For MoSe2 (P6_3/mmc), the biaxial strain in the (0001) plane is varied until the density is within 0.020 g/cm³ of 7.325 g/cm³. The runs use PBE+D3(BJ) in GPAW. Only the following settings can be computed: -2, -1, 0, +1 and +2 %.

At +1 %, the first calculation gives 7.030 g/cm³. So far the result is too low. It is known that stretching a crystal usually lowers its density. This points to -1 % as the next setting, and it gives 7.256 g/cm³. From a straight line through the two latest points, the target lies at about -1.6 %. At -2 %, the nearest setting, the result is 7.374 g/cm³. No setting meets the target. -2 % and -1 % are neighbouring settings whose results bracket 7.325 g/cm³, but neither lies within the tolerance. The closer one is -2 %, with 7.374 g/cm³. A straight line between the two results reaches 7.325 g/cm³ at about -1.6 %.